For Ba2TiSnO6 (Amm2), the biaxial strain in the (001) plane is varied until the calculated band gap equals 1.915 eV within 0.020 eV. All runs use PBE in CP2K 2026.2. The crystal structures were relaxed beforehand with a different method, PBEsol. Calculations are available only at the settings -1, -0.5, 0, +0.5 and +1 %.

Starting at +0.5 %, the calculation produces 1.985 eV. A second point is needed, as the value is too high but one run cannot show which way to go. At +1 %, the result is 1.902 eV. That result is within the tolerance, and the search is complete after two runs.